Of 8 crystals that contain yttrium, one is sought whose band gap comes to 4.71 eV, within 0.20 eV. Each candidate is calculated in turn with WC in FLEUR. Relaxation of the crystal structures was done first, with PBE. Known values of the mean atomic mass for all candidates:

| candidate | mean atomic mass (u) |
|---|---|
| Y6ScInN8 (P2/m) | 50.33 |
| LuYTi2O6 (P4/mmm) | 45.56 |
| YN (NiAs type) | 51.46 |
| YAlO3 (R-3c) | 32.78 |
| YN (P6_3/mmc) | 51.46 |
| Y2O3 (R-3c) | 45.16 |
| YBiTeO2 (I4mm) | 91.50 |
| YCu (CsCl type) | 76.23 |

Among crystals that contain yttrium, a higher mean atomic mass has mostly gone with a smaller band gap in earlier results, and the search uses this as a guide. Starting with YN (P6_3/mmc), the result is 0.66 eV. Too low, so the search moves to a lower mean atomic mass. The choice is YAlO3, with 32.78 u, which gives 5.00 eV. This is too high, so the next candidate has a higher mean atomic mass: Y2O3, at 45.16 u. It gives 4.38 eV. No untried candidate has a mean atomic mass between 32.78 u and 45.16 u, the range in which the results and the search rule place the wanted crystal. The search therefore stops without a find. Of the crystals computed, YAlO3 came closest, at 5.00 eV.